Calculations with PBEsol, carried out in VASP, are used to find the share of S replaced by Te that brings the lattice parameter b of InS (Pnnm) to 11.14 Å, within 0.07 Å. Runs exist for 0, 25, 50, 75 and 100 % only.

Starting at 25 % yields 10.93 Å. This is too low. A single run does not show which way to go, so a second run is made at 75 %. It gives 11.59 Å. Drawing a straight line through the two latest results puts the target near 41 %. At 50 %, the nearest setting, the result is 11.14 Å. Here the result is close enough to 11.14 Å to fall within the tolerance, which ends the search.